To find which of 10 films with (100) faces has a minimum direct gap of 4.2 eV within 0.1 eV, I calculated the candidates one by one with PBEsol in the unnamed plane-wave code. The mean nearest-neighbour distance of each candidate is known from earlier calculations and is listed below.

```
candidate       crystal structure                   film  mean nearest-neighbour distance (Å)
ThHfSi2O8(100)              I-4m2                  6.9 Å                                 1.73
HfTiO4(100)                  C2/m                 18.1 Å                                 1.90
Bi2SO2(100)                  Pnnm                  7.6 Å                                 2.28
GeSn4Te5(100)                  I4                  4.9 Å                                 2.82
MgTaNbO6(100)             P-42_1m                  7.1 Å                                 1.91
ScTaO4(100)                  Cmmm                 10.0 Å                                 1.93
Sr2ZrTiO6(100)               I4/m                  8.4 Å                                 2.04
Zn2GaNO2(100)              Cmc2_1                  9.6 Å                                 1.91
ZrO2(100)                       –  8 Å, O at the surface                                 2.02
Sr2GaSbO6(100)               I4/m                  8.3 Å                                 2.02
```

For films with (100) faces, earlier calculations show that the minimum direct gap mostly falls as the mean nearest-neighbour distance rises: a larger mean nearest-neighbour distance usually comes with a smaller minimum direct gap. This guided my choice.

1. The minimum direct gap of MgTaNbO6(100), the first candidate, is 2.8 eV.
2. Because this is too low, I picked ThHfSi2O8(100) next, with a smaller mean nearest-neighbour distance (1.73 Å). The calculation yields 4.2 eV.

With this result, the crystal meets the target value 4.2 eV, and no further candidates were needed.